# Tuning the static permittivity of BaNa2MgP2O8 (P-3) by biaxial strain in the (0001) plane

The aim is to find the biaxial strain in the (0001) plane that brings the static permittivity of BaNa2MgP2O8 (P-3) to 10.63, to within 0.04. Calculations use PBE in VASP 6.6.1. Any run has to use one of -2.25, -1.5, -0.75 and 0 %.

The first run, at 0 %, gives 11.06. Because the first run already sat at one end of the range and came out too high, the search can only move to one side. With -1.5 %, the result is 10.33. A straight line through the last two runs reaches the target at about -0.88 %. The nearest available setting is -0.75 %, which gives 10.63. This lies within the tolerance of the target, so the search ends after three runs.